We searched for the biaxial strain in the (0001) plane that brought the volume per atom of Zr2Te3Se (P3m1) to 29.312 Å³, within 0.030 Å³, using rev-vdW-DF2 calculations performed with VASP. The grid of settings comprised -0.5, 0, +0.5 and +1 % only.

Starting at 0 %, we obtained 29.091 Å³. The result was too low. It is known that stretching a crystal usually gives it more volume. The search therefore moved to +0.5 %, and this run gave 29.302 Å³. This was within the tolerance, and the search ended.